We searched for the biaxial strain in the (001) plane that brought the Poisson's ratio of Si (diamond) to 0.2308, to within 0.0020, using PBEsol calculations in Quantum ESPRESSO. Only a fixed set of settings was available for the simulations: -3.6, -2.4, -1.2 and 0 %.

At -2.4 %, the starting point, the result was 0.2554.

The value was above the target, but one run gave no direction, so the next was made at 0 %, giving 0.2306.

This matched 0.2308 closely enough, and the search was complete.

An interpolation between the runs put the exact value of 0.2308 at about -0.02 %.